Matching a wanted work function within films that contain tin

The work function should be 3.986 eV, within 0.040 eV. Candidates: 12 films that contain tin, calculated in turn with rev-vdW-DF2 in CP2K. From earlier calculations, the mean nearest-neighbour distance of each candidate is known:

```
candidate        crystal structure                     film  mean nearest-neighbour distance (Å)
Au3Sn8Bi4(001)                   –  10 Å, Bi at the surface                                2.860
CuAgAu2Sn2(001)               Immm                   13.5 Å                                2.791
AuSn4(001)                       –  10 Å, Sn at the surface                                2.831
AlSn2P3(100)                     –  12 Å, Al at the surface                                2.493
GeSn2P3(100)                     –  12 Å, Ge at the surface                                2.539
KSnAs(10-10)                P6_3mc                   10.7 Å                                2.921
PdSn(001)                     Pnma                   12.6 Å                                2.715
Au3Sn8Sb4(001)                   –  10 Å, Sb at the surface                                2.854
Sn2TeSe(001)                     –  12 Å, Te at the surface                                2.937
Ga4Au3Sn8(001)                   –  10 Å, Ga at the surface                                2.711
InSn2P3(100)                     –  12 Å, In at the surface                                2.644
SnP(100)                         –  12 Å, Sn at the surface                                2.627
```

The choice of candidates follows a trend seen earlier for films that contain tin. Those with a larger mean nearest-neighbour distance mostly have a smaller work function. Au3Sn8Sb4(001) is calculated first and gives 4.373 eV. Above target. Next is Sn2TeSe(001), with a larger mean nearest-neighbour distance of 2.937 Å: 3.942 eV. From the last two results on a straight line, the target lies at about 2.929 Å in mean nearest-neighbour distance. The run on KSnAs(10-10) (2.921 Å) gives 3.207 eV. The rule of thumb fails for KSnAs(10-10): its result moved away from the target. So mean nearest-neighbour distance is not the only factor. The search goes on. To bring the value up, Au3Sn8Bi4(001) is chosen for its smaller mean nearest-neighbour distance (2.860 Å). Result: 3.993 eV. The result is close enough to 3.986 eV, and the search ends with this crystal.